Among 12 crystals that contain silicon, we seek an elastic constant C12 of 35 GPa, within 6 GPa. Each trial is one PET-OMAD-S calculation in UPET 0.3.1.

Below, volume per atom for each candidate, taken from earlier calculations.

```
candidate  structure  volume per atom (Å³)
CaIrSi3         I4mm                17.100
HfCo2Si2      I4/mmm                12.978
PdSi2       fluorite                15.875
SrAl2Si2       P-3m1                22.132
Si3Ge7           R3m                21.814
W2SiC           R-3m                12.486
HfSi5C6           R3                11.144
Nb2SiAs     P6_3/mmc                17.185
SiSn2       I4_1/amd                22.904
HfSiO4        I4_1/a                 9.613
SiSn3C4        P-43m                14.329
CaSi2         P4_332                21.069
```

Earlier results for crystals that contain silicon show volume per atom and elastic constant C12 mostly moving in opposite directions: a larger volume per atom, a lower elastic constant C12. The next candidate is chosen accordingly.

The search begins with W2SiC, giving 269 GPa. Since the value is too high, SiSn2 follows, its volume per atom being larger at 22.904 Å³. It yields 38 GPa. This is the one looked for. It agrees with 35 GPa within the tolerance.